Calculations with PBE in FLEUR were performed for one candidate at a time, to identify which of 15 crystals that contain phosphorus has a band gap of 0.668 eV within 0.050 eV. The structures used in these calculations had previously been relaxed with PBEsol. Known values of the mean atomic mass for the candidates are as follows.

```json
[
  {"candidate": "Ga2BP3 (P3m1)", "mean atomic mass (u)": 40.5},
  {"candidate": "Al4AsP3 (P-43m)", "mean atomic mass (u)": 34.5},
  {"candidate": "Al4Sb3P (P-4m2)", "mean atomic mass (u)": 63.0},
  {"candidate": "Al3As2P (P3m1)", "mean atomic mass (u)": 43.6},
  {"candidate": "B2PN (R-3m)", "mean atomic mass (u)": 16.7},
  {"candidate": "GaBSbP (P3m1)", "mean atomic mass (u)": 58.3},
  {"candidate": "MoP (Pnma)", "mean atomic mass (u)": 63.5},
  {"candidate": "K3Li3AsP (R3m)", "mean atomic mass (u)": 30.5},
  {"candidate": "Ga2PN (Pmn2_1)", "mean atomic mass (u)": 46.1},
  {"candidate": "KSrIn3P4 (P-43m)", "mean atomic mass (u)": 66.1},
  {"candidate": "Al4As3P (Amm2)", "mean atomic mass (u)": 45.5},
  {"candidate": "Al2In2Bi3P (Pmm2)", "mean atomic mass (u)": 117.7},
  {"candidate": "HfNbP2 (P-6m2)", "mean atomic mass (u)": 83.3},
  {"candidate": "In2BiP (P3m1)", "mean atomic mass (u)": 117.4},
  {"candidate": "Ta3P2C (R32)", "mean atomic mass (u)": 102.8}
]
```

For crystals that contain phosphorus, earlier results indicate that the band gap tends to be smaller when the mean atomic mass is higher. This was used to select the next candidate.

First, Al4AsP3 was calculated. The result is 1.288 eV. The value lies above the target. KSrIn3P4, whose mean atomic mass is higher at 66.1 u, was calculated next and gives 0.402 eV. The linear estimate from the last two results is a mean atomic mass of about 56.6 u. The closest remaining candidate is GaBSbP, with 58.3 u, and it yields 0.669 eV. This crystal is the one sought, and the search ends after three runs.